We look for a density of 5.06 g/cm³, within 0.40 g/cm³, among 15 crystals of three elements. Each candidate is calculated in turn with PET-OMat-S in UPET 0.3.1.

For every candidate the mean atomic mass is known in advance. It is given in the table below.

\begin{tabular}{lrr}
\hline
candidate & structure & mean atomic mass (u) \\
\hline
AgBiTe2 & R-3m & 143.01 \\
Cd2AgRh & Heusler & 108.90 \\
ZrTiC2 & P4/mmm & 40.78 \\
Nb2Al3Ir & P6\_3/mmc & 76.50 \\
Fe2CoRh & Heusler & 68.38 \\
ScAl2N3 & Immm & 23.49 \\
Fe2Ni3Pt3 & P4mm & 109.13 \\
PdPtSi & half-Heusler & 109.86 \\
TaWMo3 & Cm & 130.53 \\
HfSiGe & F222 & 93.07 \\
Si2SnO6 & C222 & 30.10 \\
SrIn2Si2 & P4mm & 74.69 \\
Ti3CN & R3m & 33.92 \\
Sc4In3N7 & Cm & 44.45 \\
ZnSiAs2 & R3m & 60.83 \\
\hline
\end{tabular}

For crystals of three elements, earlier results suggest that mean atomic mass and density rise together: a higher mean atomic mass usually means a higher density. This is how the candidates are chosen.

Candidate 1 is Fe2Ni3Pt3. The calculation gives 13.90 g/cm³.

That is above the target, so the next candidate has a lower mean atomic mass: ScAl2N3, at 23.49 u. It gives 4.08 g/cm³.

From the last two results, a straight line meets the target at a mean atomic mass of roughly 32.04 u. Among those left, Ti3CN is nearest with 33.92 u, and its result is 4.81 g/cm³.

This crystal is the one that was looked for, so the search stops here.